Finding a crystal with a set volume per atom among crystals that contain tin

The question in this part is which of 10 crystals that contain tin has a volume per atom of 17.631 Å³, within 0.600 Å³, where the volume per atom is calculated for one candidate at a time with SevenNet-0 in SevenNet 0.13.0. For each candidate, the mean atomic mass is already known, as shown in the table below.

| candidate | structure | mean atomic mass (u) |
|---|---|---|
| Ce2SiSnO8 | I-4m2 | 46 |
| NiAg4PdSn2 | Pm | 104 |
| Sn3PbTe4 | Pm-3m | 134 |
| Sn4Se3S5 | Cm | 73 |
| Hg2SnF6 | P-31m | 70 |
| InCuSn2O6 | Amm2 | 51 |
| CoAg2SnS4 | I-42m | 65 |
| Sn2Pb3Se3S2 | R-3m | 116 |
| MgZnSn4O10 | Amm2 | 45 |
| BaCaSn2O6 | P4/mmm | 51 |

The choice of candidates was guided by earlier results for crystals that contain tin, which show that those with a higher mean atomic mass mostly have a larger volume per atom as well. I started with InCuSn2O6, and its volume per atom comes out as 13.728 Å³. As this is too low, a crystal with a higher mean atomic mass was needed, so Hg2SnF6 (mean atomic mass of 70 u) came next and gave 17.621 Å³. This value is sufficiently close to the target, so this crystal is the one the search was aiming for.